This report tracks a search for the strain along [0001] under uniaxial stress that brings the uniaxial stress of BaAlBO3F2 (P-62c) to -0.66 GPa within 0.10 GPa, using PET-OMAD-S+D3(BJ) in UPET 0.3.1. The available settings are limited to -1.5, -0.75, +0.75 and +1.5 %.

The first result, at +0.75 %, is 0.59 GPa. The value so far is too high. Since more stretching needs more tensile stress, the next run used -1.5 %, which gave -1.42 GPa. A straight line through the last two runs reaches the target at about -0.65 %. The nearest available setting, -0.75 %, gives -0.69 GPa. This is close enough to the target, and the search ends after three runs.